Crystals that contain nickel screened for a given minimum optical phonon frequency

The question is which of 10 crystals that contain nickel has a minimum optical phonon frequency of 129 cm⁻¹, within 4 cm⁻¹. The minimum optical phonon frequency is calculated for one candidate at a time with PBEsol in SIESTA. Values of volume per atom, known for each candidate from previous calculations, are summarised in the following table.

```
candidate,volume per atom (Å³)
InNi2Cu (I4/mmm),12.90
NiCO3 (R-3c),8.72
NiCu2Ag (I-4m2),12.45
ZnNi (P4/mmm),11.40
MgNi4S6 (R-3),14.30
MgInNi2 (Heusler),14.34
Zn2NiAu (Heusler),13.47
InNi2Sn (Heusler),15.38
CoNiPdPt (Pmmm),12.77
CaNi2Si2 (I4/mmm),14.98
```

Previous calculations on crystals that contain nickel mostly show a lower minimum optical phonon frequency for those with a larger volume per atom. The search was guided accordingly.

First, NiCu2Ag is tried, giving 147 cm⁻¹. The value lies above the target, and a candidate with a larger volume per atom is taken: Zn2NiAu (13.47 Å³), which gives 135 cm⁻¹. Following a straight line through the last two results, a volume per atom of about 13.98 Å³ should fit. MgNi4S6, with 14.30 Å³, is the nearest remaining and gives 125 cm⁻¹. With this, the sought crystal is found, and no further candidates were calculated.